**Screening sheets that contain cadmium by energy above the bulk**

We search 11 sheets that contain cadmium for an energy above the bulk of 0.322 J/m², allowing 0.005 J/m². One candidate at a time is calculated with rev-vdW-DF2 in VASP 6.6.1. The mean nearest-neighbour distance of every candidate is already known from earlier calculations. The table lists these values.

| candidate | form | mean nearest-neighbour distance (Å) |
|---|---|---|
| CdI2 | 3 layers | 3.01 |
| CdBr2 | single layer | 2.80 |
| CdSnS2 | single layer | 2.56 |
| CdNi2Br6 | 2 layers | 2.57 |
| CdCl2 | single layer | 2.66 |
| CdPSe3 | 2 layers | 2.34 |
| CdSn5O6 | single layer | 2.19 |
| CdFeCl4 | single layer | 2.51 |
| CdCoCl4 | 2 layers | 2.48 |
| CdPb3O4 | 2 layers | 2.30 |
| CdPTe3 | single layer | 2.54 |

The choice of candidate rests on a trend from earlier results for sheets that contain cadmium. Those with a larger mean nearest-neighbour distance mostly show a lower energy above the bulk. For the first candidate, CdSn5O6, the result is 0.439 J/m². Too high, so we move to a larger mean nearest-neighbour distance. For CdPTe3, with 2.54 Å, the result is 0.322 J/m². This crystal is the one sought, and the search ends.